Adjusting the pressure to obtain a chosen density for MgGe2SnN4 (Cm)

This part of the report searches for the pressure that gives MgGe2SnN4 (Cm) a density of 5.5 g/cm³, within 0.1 g/cm³, based on calculations with r2SCAN in VASP. Only the settings 0, 5, 10 and 20 GPa were available for the runs.

I started with a run at 0 GPa, which gives 5.3 g/cm³.

Physics gives a clear hint here: pressure raises the density. With the value too low, the next setting to try was 10 GPa, and it produced 5.7 g/cm³.

A straight line through the last two runs reaches the target at about 5.0 GPa, so the next run was made at the nearest available setting, 5 GPa, which gives 5.5 g/cm³.

This value is sufficiently close to the target, and so no further runs were needed.